Using the chgnet package with CHGNet 0.3.0, we search for the biaxial strain in the (0001) plane at which the volume per atom of BaZrNi10 (P6/mmm) equals 14.08 Å³ within 0.03 Å³. The set of available settings is limited to -2, -1, 0, +1 and +2 %.

At -2 %, the first calculation gives 13.61 Å³. The value so far is too low. Since stretching a crystal usually gives it more volume, the next setting should be -1 %, which gives 13.76 Å³. From a straight line through the two most recent points, the target lies near +1.1 %. At +1 %, the nearest available setting, the result is 14.07 Å³. The target of 14.08 Å³ is met within the tolerance, and the search ends here.